The task is to identify which of 9 crystals of space group P-6m2 has a density of 8.380 g/cm³, within 0.300 g/cm³. The density is calculated for one candidate at a time with LDA in VASP 6.6.1.

Each candidate is listed below together with its known mean atomic mass.

| candidate | mean atomic mass (u) |
|---|---|
| MgSiN2 | 20 |
| Y3Ga3In2 | 88 |
| Al3InC3 | 33 |
| HfTiN2 | 64 |
| VReTe2S2 | 93 |
| Sc2AlP3 | 35 |
| Au3Sn | 177 |
| Al6NiCu | 36 |
| PdPtRu2Si2 | 93 |

Within crystals of space group P-6m2, earlier results show a higher density for most of those with a higher mean atomic mass. This serves as a guide in choosing among the candidates.

The first candidate is Sc2AlP3, whose density comes out as 3.332 g/cm³. Since the result falls short of the target, the next candidate should have a higher mean atomic mass. This is Y3Ga3In2 (88 u), which gives 6.356 g/cm³. The result lies below the target, so VReTe2S2 is taken next because of its higher mean atomic mass of 93 u. It gives 8.302 g/cm³. This is the crystal that was sought, and the search ends.